For WMoSe2S2 (single layer), the electron affinity depends on the strain along a shortest lattice vector under uniaxial stress. Using PBE in VASP, we search for the strain along a shortest lattice vector under uniaxial stress that gives 4.11 eV, within 0.01 eV. Consider only 0, +0.8, +1.6 and +3.2 %, since runs at any other setting are not possible here.

A first calculation at 0 % gives 3.97 eV. At the outermost setting the value is too low. The remaining candidates all lie on one side, and the next is +1.6 %. This run gives 4.04 eV. A straight line through the last two runs reaches the target at about +3.20 %. The nearest available setting is +3.2 %, which gives 4.12 eV. Result: +3.2 %, with 4.12 eV, which is within tolerance of the target 4.11 eV.